Using r2SCAN in VASP 6.6.1, I search for the strain along [100] under uniaxial stress at which the mean nearest-neighbour distance of AlGaIn4N6 (Cm) equals 1.994 Å, within 0.001 Å. I can only run the calculation at the following settings: -3.6, -2.4, -1.2 and 0 %.

At 0 % the calculation gives 1.998 Å.
My result is too high at this point. Since stretching a crystal usually moves its atoms apart, the next setting should be -1.2 %. It gives 1.994 Å.
This result lies within the tolerance of the target value, so no further run is needed.